### Finding the biaxial strain in its plane that gives SnS2 (single layer) a chosen electron affinity

The task is to find the biaxial strain in its plane at which the electron affinity of SnS2 (single layer) reaches 5.35 eV, within 0.01 eV. Calculations with PBEsol in GPAW 26.7.0 answer it. Only 0, +0.75, +1.5 and +3 % can be used. Other settings are not available for runs.

At 0 %, the first calculation gives 5.21 eV.

The first run used the setting at one end of the range. Its value was too low. Only settings on one side remain. The next run uses +0.75 %. It gives 5.25 eV.

The last two runs define a straight line. It meets the target near +2.62 %. The run is made at +3 %, the nearest setting, and gives 5.35 eV.

The target is met. The search ends here, after three runs.